**Matching a wanted density among crystals of space group I-42d**

This section looks for one among 11 crystals of space group I-42d with a density of 3.233 g/cm³, within 0.200 g/cm³. Candidates are calculated one at a time with r2SCAN in the unnamed code.

The following table gives the mean atomic mass of every candidate. This property is known in advance.

| candidate | mean atomic mass (u) |
|---|---|
| Tl2GeTe | 152.25 |
| InCuTe2 | 108.39 |
| LiGaTe2 | 82.97 |
| MgGeN2 | 31.24 |
| Mg2SeS | 39.91 |
| Zn2SeS | 60.45 |
| MgSiSb2 | 73.98 |
| TlCuTe2 | 130.78 |
| Hg2TeSe | 151.94 |
| AgBSe2 | 69.16 |
| MgSiN2 | 20.10 |

Earlier work on crystals of space group I-42d gives a rule. A higher mean atomic mass mostly means a higher density. The search follows this rule.

1. The search starts with TlCuTe2. It gives 6.903 g/cm³.
2. The value is too high. So the search moves to a lower mean atomic mass. The next candidate is MgGeN2 (31.24 u), which gives 4.426 g/cm³.
3. Since this is too high, MgSiN2 is chosen next. Its mean atomic mass, 20.10 u, is lower. It gives 3.160 g/cm³.

That matches the target. No further crystal needs to be checked.